The target is a strain normal to the plane of 0.738 % for TaVO5 (P2_1/m), within 0.100 %. The setting to vary is biaxial strain in the (100) plane. Each run uses PET-OMAD-S in UPET 0.3.1. The settings at which a calculation may be performed are restricted to -2, -1, +1 and +2 %.

Start at +2 %. The result is −0.895 %.

So far the result was too low. It is known that a crystal that is stretched in a plane usually gets thinner across it. That pointed to −1 % as the next setting. The run gave 0.743 %. The target is met within the tolerance. That ends the search after two runs.